Among 16 crystals of space group Cmmm, the search looks for a formation energy of -1.853 eV/atom, within 0.060 eV/atom. Each candidate is calculated in turn with PBE in VASP 6.6.1. Known mean atomic masses of the candidates:

```
candidate    mean atomic mass (u)
TaWSi4                       79.5
Lu5Fe2B7                     75.9
Ta3Fe2Rh                    126.2
NbWSi4                       64.8
MnNi9Pt2                     81.1
YIn3N4                       61.2
VWSi4                        57.9
MnPbO4                       54.4
IrMoO4                       58.7
DyCr6In2Sn4                  90.7
TiMo                         71.9
MgCr2Ni4Ge6                  61.4
HfTiSi2                      70.6
Na2ScTe2F                    60.9
CaMn2O3                      33.0
Ti2TaCrC4                    47.1
```

The choice is guided by earlier results for crystals of space group Cmmm: where the mean atomic mass is higher, the formation energy is mostly higher as well.

For DyCr6In2Sn4, the first candidate, the result is 0.085 eV/atom.

That is too high, so a crystal with a lower mean atomic mass is next: Ti2TaCrC4, at 47.1 u. It gives -0.599 eV/atom.

Too high. Next comes CaMn2O3, with a lower mean atomic mass of 33.0 u, giving -1.856 eV/atom.

CaMn2O3 meets the target with -1.856 eV/atom, after three runs.